Objective: an effective hole mass of 0.404 mₑ ± 0.060 mₑ among 11 crystals that contain magnesium. Method: mBJ in VASP, one candidate per run. All structures were first relaxed with r2SCAN and then used as input. Starting point: minimum direct gap per candidate, from earlier calculations.

```
candidate            minimum direct gap (eV)
Y2Mg3P4 (P-43m)                         2.31
Mg5TeSe4 (I-4m2)                        3.26
MgSc4ZnO8 (F-43m)                       5.05
Y2Mg3Sb4 (P-43m)                        1.72
Mg3P2 (P-3m1)                           2.72
Mg4ZnHgO6 (P-3m1)                       2.00
Mg3CdSi2Ge2N8 (P1)                      3.88
MgCd2Se3 (Cmc2_1)                       2.50
Mg2Cd2TeSeS2 (Amm2)                     2.37
MgPb4Se2S3 (Cm)                         1.67
Mg3ZnSi2Ge2N8 (P1)                      4.48
```

In earlier results for crystals that contain magnesium, minimum direct gaps and effective hole masses mostly moved in the same direction: a larger minimum direct gap, a larger effective hole mass. This trend guides the selection here. First candidate: MgPb4Se2S3. Calculated effective hole mass: 0.277 mₑ. Since the result is below target, Mg4ZnHgO6 is chosen for its larger minimum direct gap of 2.00 eV. It gives 1.815 mₑ. Fitting a straight line to the last two results gives a minimum direct gap near 1.70 eV. Y2Mg3Sb4, with 1.72 eV, is closest among those left and returns 0.460 mₑ. This crystal meets the target, and no further candidates need to be checked.